A target basal-plane lattice thermal conductivity at 300 K among crystals of space group P3m1

The question is which of 15 crystals of space group P3m1 has a basal-plane lattice thermal conductivity at 300 K of 8 W/(m K), within 1 W/(m K). The basal-plane lattice thermal conductivity at 300 K is calculated one candidate at a time with PBEsol in the unnamed plane-wave code. Earlier calculations provide one Debye temperature per candidate. The table lists these values.

```
candidate    elastic Debye temperature (K)
Hg4Te2SeS                            139.8
Hg6Te3Se2S                           137.5
GaAlAs2                              348.6
AlIn5Sb3As3                          220.7
Cd6Te3Se2S                           167.8
AlGaIn4As6                           260.9
In6As5P                              242.2
Si5Sn                                443.7
Ga6Sb2AsP3                           331.2
BeCd5Te4Se2                          177.3
Pb3TeSeS                             204.1
Zn6Te3Se2S                           248.5
Hg6SeS5                              159.9
Ga2SbAs                              283.7
Mg3Zn3Se2S4                          300.2
```

Among crystals of space group P3m1, a higher Debye temperature mostly goes with a higher basal-plane lattice thermal conductivity at 300 K. The search uses this rule to choose the next candidate. Candidate one is Cd6Te3Se2S. Its calculated basal-plane lattice thermal conductivity at 300 K is 3 W/(m K). This is too low. A crystal with a higher Debye temperature is next: Pb3TeSeS, with 204.1 K. It gives 1 W/(m K). Contrary to expectation, Pb3TeSeS moved the result away from the target. The Debye temperature is only a rough guide. Since the value is too low, Zn6Te3Se2S follows, with its higher Debye temperature of 248.5 K. The result is 8 W/(m K). This crystal fulfils the target of 8 W/(m K). The search is complete.